We seek the biaxial strain in the (010) plane at which H4C9N2O (C2/m) has a band gap of 1.86 eV. A deviation of 0.01 eV is accepted. The band gap is calculated with TASK, using VASP. Each structure had first been relaxed with a different method, HSE06+D3. Runs are possible at -2, -1, 0, +1 and +2 %, and at no other setting.

The search starts at 0 %, which gives 1.95 eV.

The result lies too high. A single run cannot tell us the direction. A second run at +1 % gives 1.99 eV.

A straight line through the two latest results suggests about -2.2 %. Since -2 % is the nearest setting, we run there. It gives 1.86 eV.

This lies within the tolerance of the target, so the search ends.